## Transverse strain of Zr3HfTiN5 (Cm) as a function of strain along [001] under uniaxial stress

For Zr3HfTiN5 (Cm), the strain along [001] under uniaxial stress is to be found at which the transverse strain equals 0.37 % to within 0.07 %. The question is answered by calculations with PET-MAD-S 1.6, using UPET. No settings other than -2.4, -1.2, +1.2 and +2.4 % were considered in the calculations.

At +2.4 %, the first run yields −0.68 %. The next run used −1.2 %, which gave 0.38 %. This setting was chosen on the side indicated by physics, since a crystal that is stretched in one direction usually shrinks across it and the preceding value was too low. The target 0.37 % is thereby reached within the tolerance, and no further runs were made.